Biaxial strain in the (100) plane required for a target mean nearest-neighbour distance in Ni2Cu3 (C2/m)

This memo describes a search for the biaxial strain in the (100) plane at which Ni2Cu3 (C2/m) has a mean nearest-neighbour distance of 2.442 Å, within 0.001 Å. Each run is a calculation with PBEsol in VASP 6.6.1. Calculations can be run only at the following settings: -0.75, 0, +0.75 and +1.5 %.

A first run at 0 % gives 2.455 Å. The value so far is too high. Since stretching a crystal usually moves its atoms apart, the next run moves to -0.75 %, which gives 2.443 Å. That is within the accepted range of the target, so the search finishes here.